Comparing crystals of space group P4/m against a target density

The question is which of 10 crystals of space group P4/m has a density of 7.21 g/cm³, within 0.09 g/cm³. To answer it, the density is calculated with PBEsol in VASP, one candidate after the other.

For every candidate, the mean atomic mass is known in advance and given below.

```
candidate    mean atomic mass (u)
Sr2TiSnO6                    43.8
Sr2ZrSnO6                    48.1
Sr2HfSnO6                    56.8
Al5CoRh4                     60.5
Li2TiWO6                     34.2
Li2NbBiO6                    41.2
HfCd2SnO6                    61.8
Na2TaNbO6                    41.6
Sr2NbWO6                     54.8
Sr4ZrHf3O12                  58.5
```

Earlier results indicate that, for crystals of space group P4/m, the density is mostly higher where the mean atomic mass is higher. The choice of candidates follows this pattern.

First in line is Li2TiWO6, with a calculated value of 5.38 g/cm³. The result lies below the target. The next candidate therefore has a higher mean atomic mass: Sr2NbWO6, at 54.8 u, which gives 7.15 g/cm³. The result is close enough to 7.21 g/cm³, so this crystal is the one the search was looking for.